This search goes through 11 crystals of space group Cm to find one whose bulk modulus is 129.4 GPa, within 3.0 GPa. Candidates are run one at a time with PET-OMAD-S in UPET. Earlier calculations have already provided the volume per atom of these candidates. They are listed here.

| candidate | volume per atom (Å³) |
|---|---|
| AlB4SbAs4 | 16.07 |
| GaIn4Sb2P3 | 27.50 |
| Si5GeSnPb | 24.02 |
| AlGa2In3As3P3 | 24.07 |
| Zn3CdO4 | 12.80 |
| Al2SbAs | 25.86 |
| In4AsP3 | 26.08 |
| Mg4Cd2Te3Se2S | 29.43 |
| Al3CuAg | 15.02 |
| AlGa2InSb2As2 | 27.04 |
| Ca2Mg3CdSb4 | 27.67 |

Among crystals of space group Cm, a larger volume per atom has mostly gone with a lower bulk modulus in earlier results, and the search uses this to choose the next candidate.

Our first calculation, for AlGa2InSb2As2, gives a bulk modulus of 52.7 GPa.

The target lies above this result, so the search continues with Zn3CdO4, which has a smaller volume per atom of 12.80 Å³. It yields 128.8 GPa.

That settles it after two runs: this crystal is the one we were looking for.